### Tuning the mean nearest-neighbour distance of LaB6 (Pm-3m) through the thickness of a film with (111) faces

For LaB6 (Pm-3m), the mean nearest-neighbour distance is to be brought to 1.808 Å, within 0.001 Å, by varying the thickness of a film with (111) faces. Calculations with PET-OMAD-S in UPET 0.3.1 supply the values. Calculations are available only at 4.8, 7.2, 9.5 and 11.9 Å.

A first calculation at 7.2 Å yields 1.830 Å. This is too high, and one run does not show which direction to take. A second run at 4.8 Å gives 1.809 Å. With 1.809 Å at 4.8 Å, the requirement is satisfied. In total, two runs were made.